This report tracks a search among 9 crystals of two elements for a Debye temperature of 318.2 K within 30.0 K, using PBE+rVV10L in VASP 6.6.1, one candidate per run. For each candidate, the mean nearest-neighbour distance from earlier calculations is listed below.

```
candidate           mean nearest-neighbour distance (Å)
TiN (rock salt)                                  2.1195
GaN (zinc blende)                                1.9636
InN (rock salt)                                  2.3457
GaP (zinc blende)                                2.3744
ScN (rock salt)                                  2.2531
InAs (zinc blende)                               2.6660
AlN (rock salt)                                  2.0317
GaAs (zinc blende)                               2.4780
GaSb (zinc blende)                               2.6770
```

The choice is guided by earlier results for crystals of two elements: there, a larger mean nearest-neighbour distance mostly means a lower Debye temperature.

1. We start with InN. Its Debye temperature comes out as 482.1 K.
2. Since the value is too high, we pick GaAs, whose mean nearest-neighbour distance is larger at 2.4780 Å. The result is 324.1 K.

This crystal is therefore the one looked for. Search complete after two runs.